Using SevenNet-0 in SevenNet, we calculate the elastic constant C33 of 11 crystals that contain gold one by one until we find an elastic constant C33 of 102.9 GPa within 7.0 GPa. From earlier calculations we have the following values of volume per atom for the candidates.

| candidate | structure | volume per atom (Å³) |
|---|---|---|
| Ca2AuBrO2 | R-3m | 20.690 |
| MgAuPt4 | P-6 | 16.135 |
| AgAu2Sn3 | R-3c | 23.855 |
| Ba2GaAuO4 | P4/mmm | 17.135 |
| Mn2ZnAu | P4/mmm | 15.794 |
| Au4Ru | R-3m | 17.098 |
| NaAuHg | P-6m2 | 23.201 |
| BaAuSi2Ge | I4mm | 22.008 |
| Au5HgSbO6 | P-31c | 15.371 |
| AlCoAu | P3m1 | 14.375 |
| CuAuSn2 | P-3m1 | 21.290 |

In earlier work on crystals that contain gold, crystals with a larger volume per atom mostly had a lower elastic constant C33. We rely on this trend, within crystals that contain gold, to pick the next candidate.

1. The first calculation, for AgAu2Sn3, gives 92.6 GPa.
2. As the value falls short of the target, the next candidate is chosen with a smaller volume per atom. This is NaAuHg (23.201 Å³), which yields 19.8 GPa.
3. The value for NaAuHg departs from the target, contrary to the guide. The volume per atom is evidently not the only thing that matters, so we keep searching. As the value falls short of the target, the next candidate is chosen with a smaller volume per atom. This is Ca2AuBrO2 (20.690 Å³), which yields 119.0 GPa.
4. A straight line through the last two results puts the target at a volume per atom of about 21.098 Å³. Of the crystals left, CuAuSn2 comes nearest (21.290 Å³), and it gives 102.8 GPa.

So this is the crystal we were looking for.